Using PBEsol in VASP, I compute the linear thermal expansion coefficient at 300 K of one candidate after another among 11 crystals of space group Pm-3m until one is at 22 ×10⁻⁶/K to within 1 ×10⁻⁶/K. From earlier calculations I already have the Debye temperature of each candidate:

| candidate | elastic Debye temperature (K) |
|---|---|
| SrCa3F8 | 457.6 |
| Y4SbP3 | 377.4 |
| CaMg3O4 | 828.8 |
| Ca4TeS3 | 376.3 |
| YSc3Sb4 | 286.4 |
| Hf3TaC4 | 575.9 |
| Li3AgBr4 | 226.0 |
| KNa3I4 | 151.0 |
| NbO | 671.9 |
| Cs3RbI4 | 97.3 |
| BaSr3Cl8 | 225.3 |

For crystals of space group Pm-3m, earlier results suggest that when the Debye temperature is higher, the linear thermal expansion coefficient at 300 K is mostly smaller. That guides my next pick.

Starting with KNa3I4, I get a linear thermal expansion coefficient at 300 K of 46 ×10⁻⁶/K. Too high. I moved to Hf3TaC4, whose Debye temperature is higher (575.9 K), and got 6 ×10⁻⁶/K. The last two results point, along a straight line, to a Debye temperature near 405.9 K. I ran Y4SbP3, whose Debye temperature is 377.4 K, and got 10 ×10⁻⁶/K. The result is below the target, so I picked BaSr3Cl8, with a lower Debye temperature of 225.3 K. Result: 23 ×10⁻⁶/K. Good enough: this crystal meets the target, and it took four runs.